Target: a density of 6.685 g/cm³ ± 0.080 g/cm³, sought among 12 crystals that contain antimony. Each candidate is a separate r2SCAN calculation in VASP 6.6.1. The mean atomic mass of each candidate is already known and is listed below.

```
candidate     structure  mean atomic mass (u)
Sr4BiSb4P3         I4mm                 94.95
Ga2InSbAsP       Pmn2_1                 80.32
Li2PdSb           F-43m                 60.52
BaAgSb         P6_3/mmc                122.32
AlGa2Sb2As         P3m1                 80.81
Ga6Sb5P              Cm                 88.18
Ga2In4Sb3As3      P-4m2                 99.06
Al3GaSb4           Pmm2                 79.71
Ga6SbAs2P3           Cm                 65.24
Cd2Sn2Bi3Sb          C2                151.37
NaSbF4             R-3m                 36.79
InAu3BiSb          Cmme                172.75
```

The choice was guided by earlier results for crystals that contain antimony: where the mean atomic mass is higher, the density is mostly higher as well.

The first candidate is Ga2In4Sb3As3, with a density of 5.528 g/cm³.

With the result too low, the next choice is BaAgSb, which has a higher mean atomic mass (122.32 u). The calculation gives 6.386 g/cm³.

As the result falls short of the target, the next candidate has a higher mean atomic mass. Cd2Sn2Bi3Sb (151.37 u) yields 6.732 g/cm³.

At 6.732 g/cm³, Cd2Sn2Bi3Sb is close enough to 6.685 g/cm³, which concludes the search after three runs.